Search among 10 crystals of space group I4mm for a maximum atomic spin moment of 1.51 μB within 0.08 μB, calculating one candidate at a time with LDA in VASP. Volume per atom for each candidate, from earlier calculations:

```json
[
  {"candidate": "Fe2Co2Pt", "volume per atom (Å³)": 11.4},
  {"candidate": "TaNbCrC3", "volume per atom (Å³)": 10.2},
  {"candidate": "CoCuAg", "volume per atom (Å³)": 12.4},
  {"candidate": "Fe2Co2Ni", "volume per atom (Å³)": 9.8},
  {"candidate": "SrCaVO4", "volume per atom (Å³)": 11.9},
  {"candidate": "BaMgVO4", "volume per atom (Å³)": 13.4},
  {"candidate": "CaVPbO4", "volume per atom (Å³)": 12.2},
  {"candidate": "Fe2Co2Pd", "volume per atom (Å³)": 11.4},
  {"candidate": "BaVCdO4", "volume per atom (Å³)": 12.8},
  {"candidate": "BaCaVO4", "volume per atom (Å³)": 13.0}
]
```

Earlier results for crystals of space group I4mm show that those with a larger volume per atom mostly have a smaller maximum atomic spin moment. This guides the choice. SrCaVO4 first: 0.66 μB. The value lies below the target, and a candidate with a smaller volume per atom is taken: TaNbCrC3 (10.2 Å³), which gives 1.49 μB. It is within tolerance, so this is the crystal sought.